Target: a bulk modulus of 41 GPa, within 1 GPa. Candidates: 10 crystals that contain sulfur. Method: MACE-MPA-0+D3(BJ) in MACE, one candidate per run.

The table lists the formation energy of every candidate, taken from earlier calculations.

| candidate | structure | formation energy (eV/atom) |
|---|---|---|
| ZrSeS | P3m1 | -1.500 |
| CSO | R3m | -0.662 |
| In4Se3S | C2/m | -0.528 |
| Sb4Te2SeS3 | Pm | -0.246 |
| Mg2SO4 | P2/c | -1.772 |
| W2MoSeS5 | Cm | -0.903 |
| Al2SeS | P-6m2 | -0.768 |
| Ga9In3Te2SeS9 | P31m | -0.586 |
| SiGeS4 | Pbcm | -0.558 |
| NaLiY2S4 | P-1 | -1.977 |

Among crystals that contain sulfur, a higher formation energy has mostly gone with a lower bulk modulus in earlier results. The search uses this as a guide.

The search starts with W2MoSeS5, which gives 70 GPa. Since the value is above the target, the search moves to a higher formation energy. Sb4Te2SeS3, at -0.246 eV/atom, yields 26 GPa. Fitting a straight line to the last two points places the target near a formation energy of -0.470 eV/atom. In4Se3S, with -0.528 eV/atom, is nearest among those left and yields 31 GPa. Since the value is below the target, the search moves to a lower formation energy. Al2SeS, at -0.768 eV/atom, yields 37 GPa. After four runs, the search stops without a result. The target was 41 GPa. The results and the search rule place the formation energy of the wanted crystal between -0.903 eV/atom and -0.768 eV/atom, and none of the remaining candidates has a formation energy in this interval. The nearest value came from Al2SeS, at 37 GPa.